At which share of Zn replaced by Cd does the volume per atom of Zn2SeS (R3m) reach 28.11 Å³, within 0.30 Å³? Calculations with PBE in VASP answer this. Calculations are available only at 0, 25, 50, 75 and 100 %.

Starting at 0 %, the value is 21.86 Å³.

Too low at the end of the range: the first run leaves only one side to search. Running 50 % next gives 24.73 Å³.

Continuing in the same direction, a run at 75 % gives 26.30 Å³.

The target is still further on, so 100 % comes next. It gives 27.91 Å³.

The search therefore ends, since the result is within the tolerance.